The goal is a substitution energy of 4.362 eV, within 0.200 eV, among 15 tin-doped crystals. Each candidate is calculated in turn, using PET-OMat-S in UPET.

From earlier calculations, the change in volume per atom of every candidate is already known:

```
candidate  crystal structure                      defect  change in volume (%)
Na4HgP2                 R-3m  Sn-doped, cell of 28 atoms                 3.530
In4SbAsP2              P-42m  Sn-doped, cell of 32 atoms                 0.213
Pt3SiGe                 Cmcm  Sn-doped, cell of 30 atoms                 1.351
TaWMo2N4               P-6m2  Sn-doped, cell of 32 atoms                 2.571
Al5Cu3Ru2             P4/mmm  Sn-doped, cell of 40 atoms                 1.318
V5S4                    I4/m  Sn-doped, cell of 27 atoms                 4.943
In2SbAs                P-4m2  Sn-doped, cell of 32 atoms                 1.226
NbAl2Ni                I-4m2  Sn-doped, cell of 36 atoms                 1.526
Rh2As           antifluorite  Sn-doped, cell of 24 atoms                 2.237
MnGaGe                P4/nmm  Sn-doped, cell of 24 atoms                 2.412
Mg6GaSb                 Pmm2  Sn-doped, cell of 32 atoms                 0.052
Au2PbP2                 Cmcm  Sn-doped, cell of 30 atoms                 4.042
Al2O3                    R-3  Sn-doped, cell of 40 atoms                 2.655
Si4GeC3                P-43m  Sn-doped, cell of 32 atoms                 2.590
AlMoSi                P3_212  Sn-doped, cell of 27 atoms                 1.825
```

For tin-doped crystals, earlier results mostly pair a larger change in volume per atom with a higher substitution energy. Candidates are picked with this in mind.

We start with Sn-doped In2SbAs, which gives 0.846 eV.

With the result too low, we turn to Sn-doped Au2PbP2, which has a larger change in volume per atom (4.042 %). Result: 0.608 eV.

Against expectation, Sn-doped Au2PbP2 took the value away from the target. Clearly more than change in volume per atom matters here, and the search goes on. Since the result falls short, the next pick has a larger change in volume per atom: Sn-doped V5S4 at 4.943 %, yielding 4.488 eV.

With this result, the crystal that was looked for is found after three runs.